The task is to pick out, from 15 crystals that contain magnesium, a crystal whose band gap is 7.91 eV within 0.30 eV. Candidates are run one after another with LAK in VASP. From previous calculations, the formation energy of each candidate is as follows.

| candidate | formation energy (eV/atom) |
|---|---|
| RbMgF3 (cubic perovskite) | -3.656 |
| MgZnSe2 (R3m) | -1.157 |
| BaMgTe4 (P2_1/c) | -0.893 |
| BaMgC2O6 (R-3m) | -2.408 |
| LiMgN (half-Heusler) | -0.758 |
| Mg4Te3S (Cm) | -1.101 |
| Mg5Au (R32) | -0.178 |
| Mg2TiSnO6 (Pmm2) | -2.528 |
| MgTi2O5 (Cmcm) | -3.349 |
| MgGeN2 (I-42d) | -0.707 |
| Mg3PbS4 (Pm-3m) | -1.210 |
| Mg5Te3Se2 (I-4m2) | -1.128 |
| CsMgF3 (cubic perovskite) | -3.555 |
| Mg2TiGeO6 (R3) | -2.831 |
| MgCdSeS (Pmm2) | -1.216 |

Guide for the search: among crystals that contain magnesium, the formation energy and the band gap have mostly moved in opposite directions in earlier results, a higher formation energy going with a smaller band gap.

Began with MgCdSeS and got 2.36 eV. Since the last result is too low, tried RbMgF3 (a lower formation energy, -3.656 eV/atom) and got 8.37 eV. A straight line through the last two results puts the target at a formation energy of about -3.469 eV/atom. Nearest of those left is CsMgF3, at -3.555 eV/atom, and it gives 7.98 eV. This crystal meets the target of 7.91 eV. Search ended after three runs.